## Finding the pressure that gives BiSbO4 (P-4m2) a target volume per atom

The aim is to find the pressure that brings the volume per atom of BiSbO4 (P-4m2) to 11.825 Å³, within 0.060 Å³. Each run is a PET-OMAD-S calculation in UPET. For reference, the available settings are 0, 5, 10 and 15 GPa, and no others.

The first run, at 0 GPa, gives 12.694 Å³. A value that is too high calls for a change of setting, and pressure lowers the volume per atom. The next choice is 5 GPa, with a result of 12.246 Å³. A linear estimate from the last two runs puts the target near 9.7 GPa. The closest setting that can be used is 10 GPa, and it gives 11.857 Å³. This falls within the tolerance, so the search is complete.